The minimum direct gap of NaMgBO3 (C2/c) as a function of strain along [100] under uniaxial stress: locating a target value

Aim of this experiment: find the strain along [100] under uniaxial stress that brings the minimum direct gap of NaMgBO3 (C2/c) to 5.407 eV (tolerance 0.005 eV). Method: HSE06@PBE, as implemented in GPAW. All structures come from a preceding relaxation carried out with PBE. The runs can only be carried out at the following settings: -1, -0.5, 0, +0.5 and +1 %.

We start at 0 % and obtain 5.360 eV. The result lies below the target. Since one run gives no direction, we probe at +1 % and get 5.312 eV.

A straight line through the last two runs reaches the target at about −0.98 %. The nearest available setting is −1 %, which gives 5.405 eV. Since this value is within the tolerance, we stop here, after three runs.

The following table summarises the runs in the sequence in which they were performed.

```
strain (%)  minimum direct gap (eV)
0                             5.360
1                             5.312
−1                            5.405
```